Searching crystals of 5 elements for a target band gap

We seek, among 15 crystals of 5 elements, a crystal whose band gap equals 0.70 eV to within 0.09 eV, calculating the band gap of each candidate in turn with GPAW 26.7.0 using PBE.

The mean nearest-neighbour distance of each candidate is known from earlier calculations and is listed in the following table.

| candidate | structure | mean nearest-neighbour distance (Å) |
|---|---|---|
| ZnBe5Cd3Hg3S12 | P31m | 2.285 |
| SrZrTiSnO6 | F-43m | 2.160 |
| Ba3ZrNbSnO9 | Amm2 | 2.240 |
| BaNaSnBiO6 | F-43m | 2.253 |
| BaNaTiBiO6 | F-43m | 2.176 |
| ZnCdSiGeO6 | R3 | 1.887 |
| Y3ZnTlAs3P | R3m | 2.677 |
| TaCuAg2Te2S2 | Cmm2 | 2.459 |
| KLaMgWO6 | F-43m | 2.118 |
| HfZnCdGeO6 | R3 | 1.986 |
| HfCoRh2Ir3As4 | Pm | 2.458 |
| Al3In3Co2CuAu | Pm | 2.533 |
| Sr4Sn2BiSbP4 | I4mm | 2.694 |
| Zn3Hg3Te2Se3S | P31m | 2.556 |
| Cs2GaTlCl3F3 | R3m | 2.611 |

The choice of candidates was guided by earlier results for crystals of 5 elements, in which a larger mean nearest-neighbour distance is mostly accompanied by a smaller band gap.

Beginning with BaNaSnBiO6, one obtains a band gap of 0.00 eV. Since the target is undershot, the next candidate is SrZrTiSnO6, whose mean nearest-neighbour distance is smaller at 2.160 Å, and it returns 2.32 eV. A straight line through the last two points indicates a mean nearest-neighbour distance of about 2.225 Å, and Ba3ZrNbSnO9, whose mean nearest-neighbour distance of 2.240 Å is the nearest among the rest, returns 0.00 eV. Drawing a straight line through the two most recent results places the target at a mean nearest-neighbour distance of roughly 2.216 Å, which leads to BaNaTiBiO6 (2.176 Å) and a result of 0.67 eV. This crystal is therefore the one that was sought, and the search ended there.